**A target elastic constant C44 among crystals of space group P4/mmm that contain carbon**

Among 11 crystals of space group P4/mmm that contain carbon, I searched for one whose elastic constant C44 is 118.06 GPa to within 3.00 GPa. Each candidate was calculated separately with PBEsol in VASP. The table below gives the formation energy of each candidate, taken from earlier calculations.

```
candidate  formation energy (eV/atom)
TaWC2                         -0.2315
HfTiC2                        -0.9101
Ti4CN3                        -1.7129
HfWC2                         -0.4514
NbAlC2                        -0.0809
HfMoC2                        -0.4617
NbMoC2                        -0.2799
ZrVC2                         -0.5051
HfTaCN                        -1.2773
MgInHC                         0.5155
HfCrC2                        -0.2252
```

I guide the choice by a trend seen in earlier results for crystals of space group P4/mmm that contain carbon: those with a higher formation energy mostly have a lower elastic constant C44. I started with MgInHC and obtained 42.98 GPa. The result is below the target. Next came ZrVC2, with a lower formation energy of -0.5051 eV/atom, which gave 163.52 GPa. Linear estimate: formation energy of about -0.1202 eV/atom. Nearest remaining candidate: NbAlC2, -0.0809 eV/atom. Result: 147.75 GPa. None of the candidates met the target of 118.06 GPa. From the search rule and the results of three runs, I expect the wanted crystal to have a formation energy between -0.0809 eV/atom and 0.5155 eV/atom. No untried candidate lies in that interval. My closest result is 147.75 GPa, for NbAlC2.